The density of AlGaBiSb (P3m1) is to be brought to 5.50 g/cm³, within 0.01 g/cm³, by choosing the biaxial strain in the (0001) plane. Each run is a PET-OMat-S calculation in UPET 0.3.1. The available settings are -1.5, -0.75, 0, +0.75 and +1.5 %. Runs cannot be performed anywhere else.

Run 1 at -1.5 %: 5.69 g/cm³. At present the value is too high. It is known that stretching a crystal usually lowers its density, so the search moves to 0 %. This gives 5.56 g/cm³. A linear estimate from the last two runs puts the target near +0.69 %. We take the closest setting, +0.75 %, and obtain 5.50 g/cm³. That lies within the tolerance, and the search is complete after three runs.